### Tuning the band gap of Si6Ge (R3m) by shear strain between [11-20] and [1-100]

The aim of this series is to determine at which shear strain between [11-20] and [1-100] the band gap of Si6Ge (R3m) reaches 0.592 eV, within 0.020 eV. Calculations with r2SCAN in VASP 6.6.1 are used to answer this. All calculations start from structures that had previously been relaxed with PBE. Runs are possible at 0, +1.5, +3 and +4.5 % and at no other settings.

The initial run was made at 0 % and produced 0.703 eV. The first run used the setting at one end of the range, and its value came out too high. That leaves only the settings on one side, so +3 % is tried next. It gives 0.443 eV. On a straight-line estimate through the last two results, the target lies at about +1.3 %. The next run was therefore made at +1.5 %, the nearest possible setting, and gave 0.579 eV. The result is within the tolerance, so no further runs are required.

A summary of every run described above follows, listed in the order in which the runs were completed.

```
strain (%)  band gap (eV)
0                   0.703
3                   0.443
1.5                 0.579
```